**Identifying a crystal of specified refractive index among crystals of two elements**

The question addressed is which of 15 crystals of two elements reaches a refractive index of 1.80, within 0.05. The refractive index is obtained candidate by candidate from PBEsol calculations in VASP. The table below lists the band gap of the candidates, taken from earlier calculations.

| candidate | structure | band gap (eV) |
|---|---|---|
| CdS2 | Pa-3 | 1.1 |
| K2Te | antifluorite | 2.2 |
| AgCl | CsCl type | 0.4 |
| Y2O3 | R-3c | 4.4 |
| SrTe | rock salt | 1.6 |
| BeO | zinc blende | 6.7 |
| BeS | rock salt | 1.0 |
| CO2 | P6_322 | 5.5 |
| LiBr | zinc blende | 4.9 |
| SrC2 | P-1 | 1.6 |
| CaTe | P6_3/mmc | 1.8 |
| GeC | wurtzite | 2.3 |
| ZrO2 | Pca2_1 | 3.9 |
| LuF3 | P-3m1 | 6.5 |
| Sc2O3 | R3m | 2.9 |

Among crystals of two elements, a larger band gap has in earlier results mostly gone with a lower refractive index, and the selection is guided accordingly. Starting with K2Te, one obtains a refractive index of 1.88. As the result exceeds the target, the next candidate should have a larger band gap. GeC, at 2.3 eV, is chosen and yields 2.82. The result for GeC moved away from the target, contrary to the rule of thumb. The band gap is evidently not the only factor, and the search continues. Since the result is too high, the search moves to a larger band gap. The candidate LuF3, whose band gap is 6.5 eV, gives 1.57. A linear estimate from the last two results places the target near a band gap of 5.7 eV. The nearest remaining candidate is CO2, with 5.5 eV, which yields 1.75. Accordingly, this is the crystal sought, and the search is concluded.